Of 8 crystals that contain lead, one is sought whose elastic constant C13 comes to 32 GPa, within 2 GPa. Each candidate is calculated in turn with PBEsol in the unnamed code. Each candidate's mean nearest-neighbour distance, as found in earlier calculations, appears in the table below.

```
candidate     structure  mean nearest-neighbour distance (Å)
HfTiPb2O6        P4/mmm                               2.1365
Pb2TeSe            R-3m                               3.1010
ZnCu2PbS4         I-42m                               2.3181
Sn2Pb2TeSe2S     P4/mmm                               2.9652
CaPb3Se2S2       P4/mmm                               2.9748
Sn2PbSe2S          P3m1                               2.9414
Li2WPbO6           P4/m                               2.0171
AuPb          NiAs type                               2.8795
```

For crystals that contain lead, earlier results link a larger mean nearest-neighbour distance to a lower elastic constant C13 in most cases. The choice of the next candidate follows this trend. The calculation for Sn2Pb2TeSe2S comes first and yields 11 GPa. To raise the result, a crystal with a smaller mean nearest-neighbour distance is taken: AuPb (2.8795 Å). Its result is 59 GPa. The last two results, joined by a straight line, call for a mean nearest-neighbour distance near 2.9277 Å. Among those left, Sn2PbSe2S (2.9414 Å) is closest. It gives 44 GPa. No untried candidate has a mean nearest-neighbour distance between 2.9414 Å and 2.9652 Å, the range in which the results and the search rule place the wanted crystal. The search therefore stops without a find. Of the crystals computed, Sn2PbSe2S came closest, at 44 GPa.